Search over 9 crystals of space group C2/m for a formation energy of -0.4051 eV/atom within 0.1000 eV/atom. Method: PBE in Quantum ESPRESSO, one candidate per run. Earlier calculations give the volume per atom of each candidate:

```
candidate	volume per atom (Å³)
Pb6Te5Se	34.384
Al2O3	9.604
Mn2TeS	20.196
HgPd2Pt	16.668
Mg2As2O7	12.435
ScInO3	12.904
Pb3SeS2	28.033
TaAsP	17.280
HfTi	20.049
```

For crystals of space group C2/m, earlier results link a larger volume per atom mostly to a higher formation energy. The next candidate is picked accordingly.

The first run, for Pb3SeS2, gives -0.5550 eV/atom. The result is too low. Pb6Te5Se, with the larger volume per atom of 34.384 Å³, follows and gives -0.4343 eV/atom. So this crystal is the one sought.